# Li2TaNbO6 (Amm2): locating the biaxial strain in the (100) plane that yields a chosen density

Using PET-OMAD-S in UPET 0.3.1, runs on Li2TaNbO6 (Amm2) are made at several values of biaxial strain in the (100) plane until the density comes to 4.42 g/cm³, within 0.02 g/cm³. No settings other than 0, +1.5, +3 and +4.5 % could be computed in this series.

The first run, at 0 %, gave 4.61 g/cm³.

It is known that stretching a crystal usually lowers its density. As the present value is too high, the search moved to +3 %, which gave 4.41 g/cm³.

The target is thus met within the tolerance, and the search concludes.